Target: a mean nearest-neighbour distance of 2.2499 Å for YSc4InN6 (Cm), within 0.0007 Å. I vary the shear strain between [010] and [001] and calculate with PET-OMat-S, using UPET. Runs are possible at 0, +1.2, +2.4 and +3.6 % only.

At +1.2 % the result is 2.2597 Å. The value is too high, and one run gives no direction. Second run at +2.4 %: 2.2548 Å. From a straight line through the last two runs: about +3.6 %. Next run at +3.6 %, the closest I can use. Result: 2.2498 Å. This is close enough to 2.2499 Å. The search ends after three runs.